Setting the density of BeSO4 (I-4): a search over biaxial strain in the (001) plane

At which biaxial strain in the (001) plane does the density of BeSO4 (I-4) reach 2.30 g/cm³, within 0.01 g/cm³? This is answered with SevenNet-l3i5 calculations in SevenNet. The available settings are limited to -2, -1, 0, +1 and +2 %.

At 0 % the result is 2.34 g/cm³. Stretching a crystal usually lowers its density. With the value too high, the next run uses +2 % and gives 2.27 g/cm³. From a straight line through the two latest results, the target is expected near +1.1 %. At +1 %, the nearest setting available, the result is 2.30 g/cm³. The target is 2.30 g/cm³, and this result is within tolerance. The search ends after three runs.